**Which of the crystals of space group Cmce reaches a target formation energy**

Among 13 crystals of space group Cmce, we look for a formation energy of -3.0516 eV/atom within 0.1000 eV/atom, computing each candidate with r2SCAN in VASP 6.6.1.

Each candidate comes with a known mean atomic mass, as listed here:

| candidate | mean atomic mass (u) |
|---|---|
| LaSO | 62.32 |
| SnBi | 163.84 |
| NiGe2 | 67.98 |
| Ca2IrO4 | 48.05 |
| LaSeO | 77.96 |
| AlIn3P4 | 61.92 |
| Ag2Se | 98.24 |
| Ca2TaO4 | 46.44 |
| SrVP2 | 50.13 |
| Ag3AuSn4 | 124.43 |
| WBi2O6 | 77.53 |
| CoGe2 | 68.06 |
| Ca2OsO4 | 47.77 |

For crystals of space group Cmce, earlier results link a higher mean atomic mass with a higher formation energy in most cases. The next choice relies on this. We start with SnBi. The calculation gives 0.1559 eV/atom. The result lies above the target. We move to a lower mean atomic mass and choose LaSeO (77.96 u), which yields -2.8839 eV/atom. Drawing a straight line through the last two results, we expect the target at a mean atomic mass of about 73.22 u. The nearest candidate left is WBi2O6 (77.53 u), which yields -1.8385 eV/atom. The rule of thumb fails for WBi2O6, so more than the mean atomic mass matters here. We go on with the search. To lower the result, we pick Ca2TaO4, whose mean atomic mass is lower at 46.44 u. The calculation gives -3.0666 eV/atom. This crystal is the one the search looks for, and the search ends after four runs.